We seek the biaxial strain in the (001) plane at which KMgF3 (cubic perovskite) has a density of 3.116 g/cm³, to within 0.007 g/cm³. The answer comes from PBEsol calculations run in VASP. Runs can be carried out at 0, +1, +2 and +3 %, and at no other setting.

A first run at +2 % gives 3.071 g/cm³.

So far the value is too low. The relevant fact is that stretching a crystal usually lowers its density. Accordingly, +1 % is tried next. Its result is 3.115 g/cm³. The target of 3.116 g/cm³ is thus met within the tolerance. The search ends after two runs.